Locating the biaxial strain in the (001) plane at which Co2Pd3Si10 (I4/mmm) attains a prescribed strain normal to the plane

For Co2Pd3Si10 (I4/mmm), the aim is to find the biaxial strain in the (001) plane at which the strain normal to the plane comes to 2.4 % within 0.2 %. Calculations with MACE-MPA-0, carried out in MACE, settle the matter. Runs are possible at no settings other than -1.6, -0.8, +0.8 and +1.6 %, so the question can be answered only to within the spacing of this set.

We begin at +0.8 %, where the calculation gives −1.2 %. It is known that a crystal that is stretched in a plane usually gets thinner across it. With the current value too low, this fixes the side on which the search must continue, and the run with −1.6 % returned 2.4 %. The value is within the tolerance, so the search stops at this point.